Choosing the biaxial strain in the (001) plane that gives GaB3P2N2 (Cm) a target density

Problem: at which biaxial strain in the (001) plane does the density of GaB3P2N2 (Cm) reach 3.754 g/cm³, within 0.010 g/cm³? We answer this with PBE+D3(BJ) calculations in the unnamed code. Calculations are available only at the following settings: -2, -1, 0, +1 and +2 %.

Starting at 0 %, the calculation yields 3.638 g/cm³. The value so far is too low. Because stretching a crystal usually lowers its density, the next setting should lie on the side this indicates, so we try -1 %. It gives 3.691 g/cm³. Fitting a straight line to the last two results puts the target at roughly -2.2 %. Running at -2 %, the nearest setting, gives 3.747 g/cm³. Here the result meets the target within the tolerance, and the search is complete after three runs.

All of the runs discussed in the steps above are summarised in the table that follows, in the order they were made.

```json
[
  {"strain (%)": 0, "density (g/cm³)": 3.638},
  {"strain (%)": -1, "density (g/cm³)": 3.691},
  {"strain (%)": -2, "density (g/cm³)": 3.747}
]
```